There are 13 crystals that contain selenium to choose from. The aim is a mean nearest-neighbour distance of 2.464 Å, within 0.020 Å. Candidates are calculated one after the other with HSE06 in the unnamed code.

The following table gives one known value per candidate, the mean atomic mass.

| candidate | mean atomic mass (u) |
|---|---|
| MgZn3Se4 (Cm) | 67.0 |
| TiSe2 (P4_2/mnm) | 68.6 |
| In3AgAs2Se2 (P-4m2) | 95.0 |
| InAgSeS (P3m1) | 83.4 |
| SnSe (CsCl type) | 98.8 |
| ScAgSe2 (I-42d) | 77.7 |
| HgSe (rock salt) | 139.8 |
| ZnSe (P6_222) | 72.2 |
| In4GeSb2Se (I-42m) | 106.8 |
| Hf5Se4 (I4/m) | 134.3 |
| Sn4Se7S (R3m) | 88.3 |
| AlCd2AgSe4 (I-42m) | 84.4 |
| Pb2Se3S (R-3m) | 113.9 |

For crystals that contain selenium, earlier results link mean atomic mass and mean nearest-neighbour distance. When the mean atomic mass is higher, the mean nearest-neighbour distance is mostly larger as well. This guides the search. First, Pb2Se3S is calculated. Its mean nearest-neighbour distance is 2.751 Å. The result is too high. The search moves to a lower mean atomic mass. The next candidate is ScAgSe2, at 77.7 u. It yields 2.600 Å. The value is too high. We therefore choose a crystal with a lower mean atomic mass. That crystal is TiSe2, with 68.6 u. It gives 2.475 Å. The value meets the target of 2.464 Å. The search ends with this crystal.